The target is a Young's modulus of 251 GPa, within 8 GPa, among 12 crystals that contain aluminium. Each candidate is calculated separately with PBE in the unnamed plane-wave code.

For each candidate, the mean nearest-neighbour distance is known from earlier calculations:

| candidate | structure | mean nearest-neighbour distance (Å) |
|---|---|---|
| AlGa5Sb2As4 | P1 | 2.52 |
| ScAlGa2N4 | Cm | 2.08 |
| Zn2AlGaIn2O8 | R3m | 1.99 |
| AlIn2Sb2P | P3m1 | 2.65 |
| Al3GaSe6 | R3 | 2.55 |
| Al4SbAs2P | P-42m | 2.47 |
| SrAl2GaSi | P-3m1 | 2.70 |
| AlIn6N7 | C2/m | 2.23 |
| AlGaSbAs | I2_12_12_1 | 2.54 |
| GaAlN2 | Cm | 1.92 |
| Al4SbAsP2 | R3m | 2.44 |
| LuAl3O6 | R3 | 1.91 |

The choice is guided by earlier results for crystals that contain aluminium: where the mean nearest-neighbour distance is larger, values of Young's modulus are mostly lower. The first result, for ScAlGa2N4, is 318 GPa. The value is too high, so Al4SbAsP2 is tried next for its larger mean nearest-neighbour distance of 2.44 Å. It gives 99 GPa. Linear estimate from the last two results: a mean nearest-neighbour distance of about 2.19 Å. Next is AlIn6N7, nearest at 2.23 Å, giving 243 GPa. Being close enough to 251 GPa, this crystal ends the search.